AlCdS2Cl (P2/m): lattice parameter b against pressure

We look for the pressure at which AlCdS2Cl (P2/m) has a lattice parameter b of 3.431 Å. A deviation of up to 0.002 Å is accepted. Each run is an r2SCAN calculation with VASP 6.6.1. Only the settings 0, 1.5, 3 and 4.5 GPa are available for runs.

The search begins at 0 GPa, with a result of 3.450 Å.

The last result is too high. The relevant physics is that pressure usually shortens the lattice parameters. 3 GPa lies on the side this suggests. Its result is 3.416 Å.

The last two runs suggest, by a straight line, a setting of about 1.7 GPa. The closest we can use is 1.5 GPa. It gives 3.432 Å.

That is close enough to 3.431 Å. We stop after three runs.

This table gathers all runs described so far. Each row is one run, in order.

```
pressure (GPa)  b (Å)
0               3.450
3               3.416
1.5             3.432
```